I searched 14 crystals of space group Pmm2 for a maximum zone-centre phonon frequency without LO shift of 360.37 cm⁻¹, allowing 10.00 cm⁻¹. The calculations were made with PET-OMat-S in UPET, one candidate after another.

For each candidate, the mean nearest-neighbour distance has been calculated previously and is given in the following table.

| candidate | mean nearest-neighbour distance (Å) |
|---|---|
| NiAg5Sn2 | 2.8260 |
| MnFeNi5Ir | 2.5073 |
| HfNbW2Si4 | 2.5791 |
| LaZrHf2 | 3.1477 |
| Ni2Cu3AgSn2 | 2.6730 |
| TaNb3Sb2As2 | 2.6973 |
| ZrHf3Si2Ge2 | 2.7290 |
| Co3Ni3Sn2 | 2.5545 |
| CoCu | 2.4769 |
| AlNi2Cu | 2.4937 |
| MnPdS2 | 2.3291 |
| VSiSnC | 2.1162 |
| HfTa3Si4 | 2.6702 |
| TiMnZnPb | 2.7225 |

Among crystals of space group Pmm2, a larger mean nearest-neighbour distance has mostly gone together with a lower maximum zone-centre phonon frequency without LO shift in earlier results, and this guided the search.

1. The first calculation, for CoCu, gave 270.63 cm⁻¹.
2. This value is too low. A smaller mean nearest-neighbour distance was called for, so I chose MnPdS2, at 2.3291 Å, which gave 361.90 cm⁻¹.

The search can stop here, as this crystal matches the target value, 360.37 cm⁻¹.